Calculations with PBEsol in VASP 6.6.1 are used, one candidate at a time, to find which of 9 elemental crystals reaches a linear thermal expansion coefficient at 300 K of 22.13 ×10⁻⁶/K, allowing 0.70 ×10⁻⁶/K.

Earlier calculations give the bulk modulus of each candidate, as listed in the table below.

```
candidate,bulk modulus (GPa)
Ge (P4_32_12),61.0
Re (hcp),402.3
Sn (Cmcm),36.2
P (R-3m),67.6
Ag (fcc),118.5
Rh (fcc),297.4
In (Cmce),38.7
Li (R-3m),13.8
Sr (hcp),12.0
```

Earlier results for elemental crystals point to a tendency for the linear thermal expansion coefficient at 300 K to be smaller when the bulk modulus is higher, and the search makes use of this. Starting with Ge, the calculation gives 6.50 ×10⁻⁶/K. As the result is too low, the search moves to a lower bulk modulus and takes Sr (12.0 GPa), which comes out at 22.04 ×10⁻⁶/K. This meets the target of 22.13 ×10⁻⁶/K within the tolerance, so this crystal is the match, after two runs.